The task is to bring the density of Ta3NbV2N6 (P321) to 10.9 g/cm³, within 0.1 g/cm³, by changing the biaxial strain in the (0001) plane. Each run is a PBE calculation in CP2K. The available settings are -1.6, -0.8, 0, +0.8 and +1.6 %. Runs at any other setting are not possible.

At 0 %, the first run gives 10.6 g/cm³.

The last run gives a value that is too low. The next setting follows from the fact that stretching a crystal usually lowers its density. It is -1.6 %, and it gives 10.9 g/cm³.

It is within the tolerance. So two runs were enough to reach the target.